For K2Se (antifluorite), we look for the pressure at which the elastic constant C11 comes to 35.3 GPa, within 0.5 GPa. Each run is a calculation with PBEsol in Quantum ESPRESSO. Calculations are available only at the following settings: 0, 1, 2 and 3 GPa.

The search begins at 0 GPa, where the result is 31.1 GPa. Since the first run already sat at one end of the range of settings and its value was too low, the remaining candidates all lie on one side of it. Of these, 2 GPa comes next, and it gives 38.7 GPa. A linear estimate from the last two runs puts the target at about 1.1 GPa. The nearest setting we can use is 1 GPa, and it gives 35.0 GPa. With this, the target of 35.3 GPa is met within the tolerance, and the search is complete.